The task is to find the pressure giving MgAuSn (half-Heusler) a change in volume per atom of -1.994 %, to within 0.200 %. Runs are done with PBE+D3(BJ) in CP2K 2026.2. At present, runs can be done only at 1.5, 3, 4.5 and 6 GPa.

At 6 GPa, the first run gives -6.556 %. Result of the first run: too low, at the end of the range of settings. The search therefore continues on the one remaining side, with 4.5 GPa, which gives -5.135 %. A linear estimate from the last two runs puts the target near 1.2 GPa. We run at 1.5 GPa, the closest available setting, and get -1.891 %. This is close enough to the target, and the search ends after three runs.